### Li2BiSbO6 (P4/m): the pressure required for a given volume per atom

The pressure at which the volume per atom of Li2BiSbO6 (P4/m) reaches 12.175 Å³, within 0.050 Å³, was determined by calculations with PBE in VASP 6.6.1. The settings at which runs are possible are limited to 0, 3, 6, 9 and 12 GPa.

A value of 12.453 Å³ was obtained from the first run, at 0 GPa. Because the result so far was too high and pressure lowers the volume per atom, 3 GPa was chosen next. It gave 12.149 Å³. With this result the target of 12.175 Å³ is reached within the tolerance, and the search was ended after two runs.